The question is which of 13 crystals of space group I4/mmm that contain tungsten has a formation energy within 0.0200 eV/atom of −0.2846 eV/atom. r2SCAN calculations in VASP are done for one candidate at a time. Known values of mean atomic mass for each candidate are given in the table.

| candidate | mean atomic mass (u) |
|---|---|
| W2S5O | 68.00 |
| WMo2 | 125.25 |
| W2Ge3 | 117.11 |
| WMo8 | 105.72 |
| Al3W2 | 89.73 |
| TiAl2W | 71.42 |
| TiTa2W2C5 | 83.75 |
| Nb5W2 | 118.89 |
| Pd2W | 132.23 |
| W3Si4 | 94.84 |
| W4N3 | 111.05 |
| Ni8W | 72.60 |
| W3Ge4 | 120.29 |

For crystals of space group I4/mmm that contain tungsten, earlier results indicate that the formation energy is mostly higher when the mean atomic mass is higher. This rule guided the next choice. Starting with W2S5O, the calculated formation energy is −0.3688 eV/atom. The result is too low, so a crystal with a higher mean atomic mass is chosen next: TiAl2W, with 71.42 u. It gives −0.2734 eV/atom. With this result the search is complete: this crystal is the one required.